An effective electron mass of 0.626 mₑ is wanted, within 0.020 mₑ. The candidates are 15 crystals that contain phosphorus. Each is calculated in turn, with LDA in GPAW. For the structures, an earlier relaxation with PBEsol was used.

The band gap of each candidate is known from earlier calculations. The values are listed below.

| candidate | band gap (eV) |
|---|---|
| Nb4As3PO16 (P1) | 2.15 |
| BP (wurtzite) | 1.01 |
| AlGa2In3P6 (C222) | 1.09 |
| B3SbAsP (Cm) | 0.64 |
| Na4HgP2 (R-3m) | 0.84 |
| CsPTeH2O3 (Cm) | 2.55 |
| Al2Ga3InP6 (P-4m2) | 1.28 |
| Ga2AsP (Cmm2) | 1.00 |
| Al6AsP5 (P3m1) | 1.22 |
| AlIn2P3 (I-4m2) | 1.16 |
| GaBP2 (R3m) | 0.30 |
| Cs4HgP2 (R-3m) | 0.64 |
| Ga2In2AsP3 (Amm2) | 0.48 |
| P2S5 (Fdd2) | 1.38 |
| AlGa2As2P (Imm2) | 1.17 |

It has been found for crystals that contain phosphorus that, where the band gap is larger, the effective electron mass is mostly larger as well. This guides the search.

1. First, Cs4HgP2 is calculated. The result is 0.290 mₑ.
2. The value is too low. The next candidate, BP, has a larger band gap (1.01 eV). For it, 0.330 mₑ is obtained.
3. This is too low. So a crystal with a larger band gap is taken next: Al2Ga3InP6, with 1.28 eV. It gives 0.343 mₑ.
4. The result is too low. A larger band gap is therefore sought. P2S5 is chosen (1.38 eV), and it gives 0.626 mₑ.

This crystal meets the requirement. The search is finished after four runs.